This search goes through 10 films that contain magnesium, calculating the electron affinity of each in turn with PBEsol in GPAW 26.7.0, until one reaches 3.78 eV within 0.04 eV. Structures used here were relaxed beforehand with r2SCAN.

Known values of the band gap, from earlier calculations, for each candidate:

<table>
<tr><th>candidate</th><th>crystal structure</th><th>film</th><th>band gap (eV)</th></tr>
<tr><td>MgZnO2(11-20)</td><td>P3m1</td><td>6.5 Å</td><td>2.2</td></tr>
<tr><td>MgTe(110)</td><td>rock salt</td><td>12.5 Å</td><td>0.5</td></tr>
<tr><td>Mg4Se3S(11-20)</td><td>P-6m2</td><td>11.1 Å</td><td>2.2</td></tr>
<tr><td>MgO(001)</td><td>–</td><td>8 Å, Mg at the surface</td><td>3.8</td></tr>
<tr><td>SrMgSe2(110)</td><td>P4/mmm</td><td>5.9 Å</td><td>1.4</td></tr>
<tr><td>MgCd5SeS5(10-10)</td><td>P31m</td><td>18.6 Å</td><td>1.6</td></tr>
<tr><td>MgCdHgTe3(010)</td><td>Imm2</td><td>6.9 Å</td><td>1.4</td></tr>
<tr><td>MgSe(11-20)</td><td>–</td><td>8 Å, Se at the surface</td><td>2.8</td></tr>
<tr><td>MgCd2Te2Se(010)</td><td>Cm</td><td>6.7 Å</td><td>1.8</td></tr>
<tr><td>Mg5Te3Se2(100)</td><td>C2/m</td><td>9.2 Å</td><td>1.5</td></tr>
</table>

Earlier results for films that contain magnesium show that those with a larger band gap mostly have a smaller electron affinity. This guides the choice.

A first calculation, for MgSe(11-20), returns 3.45 eV.

With the value too low, MgZnO2(11-20) is tried next for its smaller band gap of 2.2 eV. Result: 3.59 eV.

Too low. Turning to a smaller band gap, the next candidate is MgCd2Te2Se(010) (1.8 eV), which gives 3.76 eV.

That matches the target of 3.78 eV, so this is the crystal the search was looking for. Total: three runs.